Which share of Os replaced by Ru gives TiOs (CsCl type) the required density

We search for the share of Os replaced by Ru that brings the density of TiOs (CsCl type) to 12.085 g/cm³ within 0.300 g/cm³, using PBEsol in VASP. The available runs cover 0, 33.3, 66.7 and 100 % and no settings in between.

A first calculation at 100 % returns 8.768 g/cm³. The first run takes the outermost setting and undershoots the target. With settings available on one side only, 66.7 % comes next and produces 10.456 g/cm³.

The linear estimate from the last two runs puts the target near 35 %. We run the closest setting, 33.3 %, and get 12.127 g/cm³. That meets the target of 12.085 g/cm³ within the tolerance, and the search stops.